The aim here is to find the pressure at which CaCuSnO4 (I4mm) has a volume per atom of 11.64 Å³, give or take 0.03 Å³, using calculations with MACE-MPA-0 in MACE. Only certain settings are open to the calculations here, namely 0, 1.5, 3 and 6 GPa.

We begin at 0 GPa, which yields 12.18 Å³.

Because pressure lowers the volume per atom, a value that is too high points towards 1.5 GPa. Running that setting yields 12.03 Å³.

Drawing a straight line through the two most recent results puts the target near 5.4 GPa. We run at 6 GPa, the closest setting on offer, and get 11.65 Å³.

Close enough to the target of 11.64 Å³, that result ends the search.